PBEsol calculations in VASP are used to find at which biaxial strain in the (001) plane the band gap of Sr2HfTiO6 (Pmm2) equals 2.51 eV, within 0.03 eV. The accessible settings are limited to -2.4, -1.2, 0, +1.2 and +2.4 %, and no intermediate values can be run.

At 0 %, the first run gives 2.37 eV.
Since the value is too low and a single run gives no direction, a second run follows at +1.2 %, giving 2.22 eV.
Next, a linear estimate through the last two runs gives about −1.1 %, so the run is made at −1.2 %, the nearest available. It gives 2.52 eV.
This meets the target: at −1.2 % the result is 2.52 eV, after three runs in total.